## Finding a suitable work function among films that contain silicon

Among 12 films that contain silicon, we look for one with a work function of 4.657 eV, within 0.040 eV. The work function is calculated with PBE using Quantum ESPRESSO, for one candidate after another. Earlier calculations already give the mean nearest-neighbour distance of each candidate, as listed in the table below.

```
candidate        crystal structure                    film  mean nearest-neighbour distance (Å)
CaCu2Si2(100)               I4/mmm                   4.1 Å                                 2.46
TiSi2(001)                    Cmcm                   8.9 Å                                 2.48
VCoNiSi6(100)                 I4mm                   3.6 Å                                 2.35
NiIrSi2(010)                Pmc2_1                  11.9 Å                                 2.33
Mo5Si2C3(11-20)                  –  7 Å, Si at the surface                                 2.25
CaSi(001)                     Cmcm                   7.8 Å                                 2.75
Zr3Ru2WSi3(010)               Amm2                   5.9 Å                                 2.57
ScNi2Si2(100)               I4/mmm                   7.6 Å                                 2.36
CoCuSiGe(010)               Pmn2_1                   5.6 Å                                 2.35
PdPtSi(110)           half-Heusler                   6.1 Å                                 2.43
CoAuSi2(100)                Pmn2_1                   3.5 Å                                 2.24
ZrHfSi4(010)                  Amm2                   3.7 Å                                 2.46
```

For films that contain silicon, a larger mean nearest-neighbour distance has mostly gone together with a smaller work function in earlier results. We use this to decide which candidate to try.

First we calculate VCoNiSi6(100) and obtain 4.561 eV.

As the value falls short of the target, a crystal with a smaller mean nearest-neighbour distance is chosen next. This is NiIrSi2(010), at 2.33 Å, and the result is 4.664 eV.

This matches the target within the tolerance, so this crystal is the one we were looking for.